Using PBEsol in VASP, we went through 11 crystals that contain tungsten one candidate at a time, looking for one with a formation energy of −0.7424 eV/atom, within 0.0800 eV/atom.

The mean nearest-neighbour distance of each candidate is known from earlier calculations and is listed below.

```
candidate                 mean nearest-neighbour distance (Å)
Nb3W (Pmma)                                             2.776
CuWO3 (cubic perovskite)                                2.091
CuW (CsCl type)                                         2.599
ZrWO4 (Pc)                                              2.039
TaWMoN3 (P3m1)                                          2.178
TaW2N3 (Cm)                                             2.183
CoW2B2 (Immm)                                           2.093
WMoO5 (Cmcm)                                            1.866
AlNi2W (Heusler)                                        2.533
Ti2TaWN2 (P4mm)                                         2.143
ZrRuWN3 (P-6)                                           2.107
```

In earlier results for crystals that contain tungsten, candidates with a larger mean nearest-neighbour distance mostly also had a higher formation energy, so we let the mean nearest-neighbour distance steer the search. The search starts with ZrWO4, which gives −2.6006 eV/atom. The result falls short of the target, which points to a larger mean nearest-neighbour distance. We therefore take CuW (2.599 Å) and obtain 0.6115 eV/atom. Since the value is too high, the next candidate should have a smaller mean nearest-neighbour distance. We chose TaW2N3, with 2.183 Å, and found −0.6547 eV/atom. The last two results, joined by a straight line, suggest a mean nearest-neighbour distance of about 2.154 Å. Among the remaining crystals, Ti2TaWN2 with 2.143 Å is closest. Its result is −0.6629 eV/atom. The search ends with Ti2TaWN2, which gives −0.6629 eV/atom and so meets the target after four runs.